Picking one of the crystals of four elements by its effective electron mass

Our task is to find a crystal. It should have an effective electron mass of 1.03 mₑ, within 0.04 mₑ. The candidates are 15 crystals of four elements, and we calculate them one by one with PBE+D4 in CP2K. Before these calculations, the structures were relaxed. The method used for that step was PBEsol. Earlier calculations give the band gap of each candidate. The table below lists these values.

<table>
<tr><th>candidate</th><th>structure</th><th>band gap (eV)</th></tr>
<tr><td>Al4Ga4SbAs7</td><td>Pm</td><td>0.4</td></tr>
<tr><td>Al2Cu2SeS3</td><td>C2</td><td>1.5</td></tr>
<tr><td>Cs2LiSbI6</td><td>Fm-3m</td><td>1.7</td></tr>
<tr><td>AlGaIn6N8</td><td>P3m1</td><td>0.4</td></tr>
<tr><td>Mg2AlTlBr8</td><td>Cmmm</td><td>0.9</td></tr>
<tr><td>GaIn3C6N12</td><td>R3</td><td>2.1</td></tr>
<tr><td>Zn4TeSe2S</td><td>Pm</td><td>0.8</td></tr>
<tr><td>AlGaIn6P8</td><td>Pm</td><td>0.8</td></tr>
<tr><td>MgCd4Se4S</td><td>Imm2</td><td>0.9</td></tr>
<tr><td>Na3As2PBr2</td><td>Fmm2</td><td>0.7</td></tr>
<tr><td>GaInC3N6</td><td>R3c</td><td>2.1</td></tr>
<tr><td>Cs2BrClO6</td><td>Cm</td><td>4.0</td></tr>
<tr><td>AlGa2In3P6</td><td>P31m</td><td>1.0</td></tr>
<tr><td>Cd6TeSe2S3</td><td>Cm</td><td>0.5</td></tr>
<tr><td>AlGa3In8P12</td><td>P1</td><td>0.9</td></tr>
</table>

Earlier results for crystals of four elements show a trend. Those with a larger band gap mostly have a larger effective electron mass. We use this to guide our choice.

We start with Cd6TeSe2S3. The calculation gives 0.08 mₑ. The target is higher than this. We move to a crystal with a larger band gap. That is GaIn3C6N12, at 2.1 eV. The result is 0.87 mₑ. This result is too low. So we pick a crystal with a larger band gap. We choose Cs2BrClO6, whose band gap is 4.0 eV. It gives 1.03 mₑ. This crystal is the one we wanted. The search ends after three runs.